For LaAs (rock salt), we searched for the strain along [110] under uniaxial stress at which the volume per atom equals 28.72 Å³ to within 0.01 Å³, using PBEsol as implemented in GPAW. Only the settings 0, +0.5, +1 and +1.5 % are accessible in these calculations.

A first run at 0 % gives 28.55 Å³. Our value is too low. We know that stretching a crystal usually gives it more volume, so the next setting to try is +0.5 %, and it yields 28.61 Å³. The linear estimate based on the last two runs is about +1.42 %. At +1.5 %, the nearest setting available, the result is 28.72 Å³. This is within the tolerance of the target, and the search ends here.